Finding a target effective hole mass among crystals that contain gallium

14 crystals that contain gallium. Looking for an effective hole mass of 2.6 mₑ (within 0.1 mₑ). One calculation per candidate, PBE in Quantum ESPRESSO.

Known from earlier runs: the band gap of each candidate. See the table.

```
candidate	structure	band gap (eV)
VGaSi2O8	I-4m2	1.24
Al2Ga3AsP4	Imm2	1.41
Li4AlGa2InO8	C2	2.83
Al2GaIn2N5	R3m	0.76
Y2Sc4AlGa3In2N12	C2	1.81
Al5GaP6	Cm	1.85
AlGaO3	R3c	3.65
AlGa2As3	R3	0.50
Al3GaIn2N6	P3m1	0.81
AlGaPN	I2_12_12_1	1.79
GaIn2P3	P3m1	0.42
Lu2AlGaO6	C2/m	3.44
SrLi3GaTe4	P-43m	0.66
Y2Sc2GaN5	R3m	0.44
```

Among crystals that contain gallium, earlier results link a larger band gap to a larger effective hole mass in most cases. The choice follows this.

Began with Al5GaP6, which gives 0.4 mₑ. This is below the target, so a crystal with a larger band gap is next: Lu2AlGaO6, with 3.44 eV. It gives 2.6 mₑ. This is the crystal we were looking for. The search ends.